This section records a search for the strain along [11-20] under uniaxial stress at which the volume per atom of MgB2 (P6/mmm) equals 9.44 Å³ to within 0.01 Å³. All runs used r2SCAN in the unnamed code. Calculations are possible at -1.5, -1, -0.5 and 0 % only, and at no other setting.

A first calculation at 0 % gives 9.55 Å³.

The current value is too high. From physics, stretching a crystal usually gives it more volume. The next setting is therefore −1 %, and there the value is 9.47 Å³.

The linear estimate from the last two runs is about −1.38 %. I used −1.5 %, the nearest setting available, and it gives 9.44 Å³.

I accepted this value, since it lies within the tolerance, and made no further runs.